Using UPET with PET-OMat-S+D3(BJ), the workflow calculates the minimum optical phonon frequency of 9 crystals of space group P6_3mc one by one until it finds a value of 78.0 cm⁻¹, within 2.0 cm⁻¹. Each candidate's mean atomic mass is already known and serves as a guide. The values are listed below.

```
candidate,mean atomic mass (u)
SnSeS,77
MoSeS,69
Al2SeS,41
Al3As2P,44
SiSnC2,43
TiGeC2,36
GeSiC2,31
ZnS,49
NbInC2,58
```

Among crystals of space group P6_3mc, earlier results show that those with a higher mean atomic mass mostly have a lower minimum optical phonon frequency. This guides the choice of the next candidate. Beginning with ZnS, the workflow obtains a minimum optical phonon frequency of 56.4 cm⁻¹. Since the result lies below the target, a crystal with a lower mean atomic mass is taken next: Al2SeS, at 41 u, which gives 24.5 cm⁻¹. The result for Al2SeS moved away from the target, against the rule of thumb, which shows that mean atomic mass is not all that matters. The search continues. Since the result lies below the target, a crystal with a lower mean atomic mass is taken next: GeSiC2, at 31 u, which gives 121.5 cm⁻¹. The linear estimate from the last two results is a mean atomic mass of about 35 u. Among those left, TiGeC2 lies closest (36 u) and gives 77.1 cm⁻¹. The result matches the target of 78.0 cm⁻¹ within the tolerance, so the search stops with this crystal.